Which of 14 crystals with the wurtzite structure has an elastic constant C13 of 37.9 GPa, within 0.8 GPa? The elastic constant C13 is calculated one candidate at a time with PET-MAD-S 1.6+D3(BJ) in UPET 0.3.1.

The table below lists the volume per atom of each candidate from earlier calculations.

\begin{tabular}{lr}
\hline
candidate & volume per atom (Å³) \\
\hline
GaAs & 22.5 \\
GaSb & 28.4 \\
ZnTe & 28.0 \\
HgTe & 34.9 \\
AlAs & 22.6 \\
MgTe & 33.2 \\
AlSb & 29.1 \\
GaP & 19.9 \\
InAs & 28.0 \\
BeTe & 22.3 \\
InP & 25.4 \\
InSb & 34.4 \\
BN & 5.8 \\
InN & 15.4 \\
\hline
\end{tabular}

Earlier results for crystals with the wurtzite structure show that those with a larger volume per atom mostly have a lower elastic constant C13. This guides the choice.

1. We start with AlSb, which gives 26.5 GPa.
2. Too low. Next is InP, whose volume per atom is smaller at 25.4 Å³. The result is 37.4 GPa.

This is the crystal sought. The search ends after two runs.